Which of the 13 crystals that contain platinum reaches an elastic constant C44 of 52 GPa, within 3 GPa? The candidates are calculated in turn with MACE-MPA-0, using MACE. The volume per atom of each candidate is known from earlier calculations and is listed in the following table.

| candidate | structure | volume per atom (Å³) |
|---|---|---|
| FeCoNiPt | P4/mmm | 12.7 |
| LiFePt2 | P4/mmm | 13.8 |
| VPtSi | half-Heusler | 16.1 |
| ScPt3 | Cu3Au type | 16.3 |
| CoPdPt | P3m1 | 14.3 |
| Co2PtRuSi8 | P4/mmm | 14.2 |
| TiPt | CsCl type | 16.1 |
| V7Pt | Im-3m | 13.6 |
| NaPtRhBi | F-43m | 18.4 |
| MnFeCoPt | P4mm | 13.2 |
| Fe4Co3Pt | P4/mmm | 12.3 |
| Al4CoPt | I422 | 15.1 |
| Fe5Pt3 | Im-3m | 13.8 |

For crystals that contain platinum, earlier results indicate that a larger volume per atom mostly goes with a lower elastic constant C44, and the choice of candidates is guided by this.

1. For Fe4Co3Pt, taken first, the result is 124 GPa.
2. Since the value lies above the target, VPtSi follows, with its larger volume per atom of 16.1 Å³. It yields 61 GPa.
3. A linear estimate from the last two results suggests a volume per atom of about 16.6 Å³. The closest remaining candidate is ScPt3, at 16.3 Å³, which yields 106 GPa.
4. The result for ScPt3 moved away from the target, against the rule of thumb, so the volume per atom is not all that counts. The search continues. Since the value lies above the target, NaPtRhBi follows, with its larger volume per atom of 18.4 Å³. It yields 51 GPa.

This crystal is therefore the one that was sought, and the search ends here.